The aim is to find the biaxial strain in the (111) plane for which TiC (rock salt) has a mean nearest-neighbour distance of 2.176 Å, with a tolerance of 0.002 Å. Each run is a calculation with PBEsol in the unnamed plane-wave code. Keep in mind that runs exist for 0, +1, +2 and +3 % only.

At +2 %, the first run gives 2.167 Å.

Given that the value is too low and that stretching a crystal usually moves its atoms apart, the appropriate next setting is +3 %. It yields 2.177 Å. Since this is within the tolerance, the search is complete.